We look among 13 crystals that contain gold for one whose linear thermal expansion coefficient at 300 K is 24.67 ×10⁻⁶/K, to within 0.50 ×10⁻⁶/K. Each candidate is calculated separately with PBEsol in VASP 6.6.1.

From earlier calculations, the shear modulus of each candidate is already known:

| candidate | shear modulus (GPa) |
|---|---|
| TiAu (P4/nmm) | 72 |
| YAu2Sn (Heusler) | 18 |
| Au2Sn (I4/mmm) | 24 |
| Au2Bi (cubic Laves) | 29 |
| CuAuSn (I4/mmm) | 34 |
| HfAu2 (I4/mmm) | 40 |
| YInAu2 (Heusler) | 27 |
| CaAuSb (half-Heusler) | 32 |
| CaAuAs (half-Heusler) | 19 |
| InAu3 (Cu3Au type) | 18 |
| RbAuTe (P6_3/mmc) | 15 |
| Cu6AuPt (Fm-3m) | 70 |
| CdAu (Pmma) | 22 |

The choice is guided by earlier results for crystals that contain gold, in which a higher shear modulus mostly meant a smaller linear thermal expansion coefficient at 300 K.

We start with CaAuAs, which gives 19.43 ×10⁻⁶/K. The result is below the target, so we move to a lower shear modulus. RbAuTe has 15 GPa and gives 24.50 ×10⁻⁶/K. That fits, so the search stops with this crystal after two runs.